# Search for the biaxial strain in the (0001) plane that yields a specified volume per atom in LaAgO2 (P-6m2)

Runs at different values of the biaxial strain in the (0001) plane were performed with PBE in VASP in order to bring the volume per atom of LaAgO2 (P-6m2) to 17.674 Å³, within 0.050 Å³. Runs can be carried out at -4.5, -3, -1.5 and 0 % and at no other settings.

Starting at 0 %, the calculation yields 18.411 Å³.

Because stretching a crystal usually gives it more volume, and the current value is too high, the search was moved to -3 %. There, 17.696 Å³ was obtained.

The value of 17.696 Å³ at -3 % lies within the tolerance, so the search is concluded after two runs.